The aim was a volume per atom of 13.77 Å³ for Ni2Pt4SiGe2 (Amm2), to within 0.02 Å³, by adjusting the biaxial strain in the (001) plane. The calculations used PBEsol in VASP 6.6.1. It should be said that the calculations are restricted to -3, -2, -1 and 0 %.

At 0 %, the calculation gives 13.95 Å³.

Because stretching a crystal usually gives it more volume, and the current value is too high, the appropriate next step is -1 %. The run there gives 13.82 Å³.

Since the previous step helped but did not suffice, -2 % was tried next and gave 13.70 Å³.

This concludes the search without success. The results for -2 % and -1 % lie on either side of the target of 13.77 Å³, and no setting exists between them, but both miss the tolerance. Closest is -1 %, which gives 13.82 Å³. Linear interpolation puts the target at approximately -1.4 %.